**Search among sheets that contain selenium for a crystal with a specified effective hole mass**

From 8 sheets that contain selenium, a crystal with an effective hole mass of 1.331 mₑ, within 0.050 mₑ, was sought. Each candidate was calculated individually with PBE in VASP 6.6.1.

Values of the band gap from earlier calculations are given for all candidates in the table that follows.

```
candidate,band gap (eV)
HfPtSe3S,0.56
Hf4Se5S3,0.71
ZrPt2Se2S4,1.15
HfSe2,0.63
Hf3Se2S4,0.93
InSbSe3,0.70
Sn2Se3S,0.81
Pd2Pt2Te3Se4S,1.31
```

The choice was guided by earlier results for sheets that contain selenium, in which a larger band gap mostly went with a larger effective hole mass. The initial candidate, Pd2Pt2Te3Se4S, gave an effective hole mass of 1.485 mₑ. The result was too high, so a crystal with a smaller band gap was chosen next: ZrPt2Se2S4, with a band gap of 1.15 eV. It gave 1.358 mₑ. This matched the target of 1.331 mₑ within the tolerance, so this crystal was the one being looked for.